# Tuning of the maximum zone-centre phonon frequency without LO shift of HfNbC2 (P4/mmm) by biaxial strain in the (100) plane

Sought is the biaxial strain in the (100) plane at which HfNbC2 (P4/mmm) has a maximum zone-centre phonon frequency without LO shift of 633 cm⁻¹, within 4 cm⁻¹. Calculations with PBE in VASP 6.6.1 are used. Runs are restricted to -1.6, -0.8, 0, +0.8 and +1.6 %, and no other settings can be used.

A first run is made at -1.6 %, giving 653 cm⁻¹. A result above the target was obtained at the very first setting, which lay at one end of the range. Only one direction was therefore left open, and 0 % was run next, giving 612 cm⁻¹. The linear estimate based on the last two runs is -0.82 %. Taking the nearest available setting, -0.8 %, yields 632 cm⁻¹. Since the target is reached within the tolerance, the search is complete.